The search covers 12 films that contain lanthanum, of which one with an ionisation energy of 6.32 eV, to within 0.10 eV, is required. Each candidate is calculated individually with HSE06@PBE in GPAW. The structures used here are those obtained from a previous relaxation with PBEsol. Earlier calculations provide the band gap for every candidate, as given in the following table.

\begin{tabular}{lrrr}
\hline
candidate & crystal structure & film & band gap (eV) \\
\hline
LaNbSi2O8(100) & I-4m2 & 3.4 Å & 3.49 \\
LaAgSO(100) & P4/nmm & 8.1 Å & 2.28 \\
BaLa2HfO6(001) & – & 9 Å, La at the surface & 4.20 \\
NaLaCd4P4(100) & P2/m & 7.0 Å & 1.69 \\
LaBiSe2O(100) & P4/nmm & 8.2 Å & 1.52 \\
La2SO2(11-20) & P-3m1 & 8.0 Å & 3.77 \\
LaLuY2O6(11-20) & P3m1 & 3.7 Å & 4.34 \\
Ba2LaTaO6(010) & C2/m & 9.1 Å & 3.59 \\
LaTaSi2O8(100) & I-4m2 & 10.3 Å & 4.94 \\
LiLa2TaO6(010) & P2\_1/c & 5.8 Å & 4.77 \\
NaLaS2(110) & I4\_1/amd & 8.1 Å & 3.62 \\
SrLaGaO4(100) & I4mm & 9.6 Å & 4.10 \\
\hline
\end{tabular}

For films that contain lanthanum, earlier results suggest that a larger band gap usually accompanies a higher ionisation energy, and the candidates are chosen with this in mind.

The search begins with NaLaCd4P4(100), whose ionisation energy is calculated to be 4.60 eV.

To raise the result, the search moves to a larger band gap, selecting Ba2LaTaO6(010) (3.59 eV). The value obtained is 6.17 eV.

Drawing a straight line through the two most recent results, the target corresponds to a band gap of approximately 3.77 eV. The closest remaining candidate is La2SO2(11-20), at 3.77 eV, which gives 4.89 eV.

Contrary to the rule of thumb, the calculation for La2SO2(11-20) moves the result away from the target, so factors other than the band gap must play a part. The search continues. Since the value falls short of the target, the next candidate should have a larger band gap. The choice falls on LaTaSi2O8(100) (4.94 eV), which gives 8.16 eV.

A straight line through the preceding two results meets the target at a band gap of approximately 4.28 eV. The candidate closest to this is LaLuY2O6(11-20), with 4.34 eV, and it yields 5.79 eV.

Since the value falls short of the target, the next candidate should have a larger band gap. The choice falls on LiLa2TaO6(010) (4.77 eV), which gives 6.25 eV.

This crystal thus satisfies the criterion, and the search ends here.